We look for a crystal with a band gap of 2.3 eV, within 0.1 eV. There are 8 crystals that contain calcium to choose from. Each candidate is calculated on its own, with PBE in GPAW. Each candidate has a known mean atomic mass. You find it in the following table.

| candidate | mean atomic mass (u) |
|---|---|
| CaZrIr6Si4 (P6/mmm) | 116 |
| CaHf2SnO6 (Amm2) | 61 |
| BaCaCd4Sb4 (P2/m) | 111 |
| CaSn (Cmcm) | 79 |
| CaSnO3 (Pnma) | 41 |
| CaFe2AsP (I4mm) | 52 |
| Ca2SeS (P4/mmm) | 48 |
| Ca2ZrSnO6 (P4/mmm) | 39 |

Among crystals that contain calcium, the band gap is mostly smaller where the mean atomic mass is higher. This is known from earlier results. We choose candidates with it in mind.

We start with CaSn. Its band gap comes out as 0.0 eV. The result is too low. Next comes a crystal with a lower mean atomic mass. We take Ca2ZrSnO6 (39 u) and get 2.6 eV. A straight line through the last two results puts the target at a mean atomic mass of about 44 u. Of the crystals left, CaSnO3 comes nearest, with 41 u. It gives 2.3 eV. The search ends here, after three runs. This is the crystal we looked for.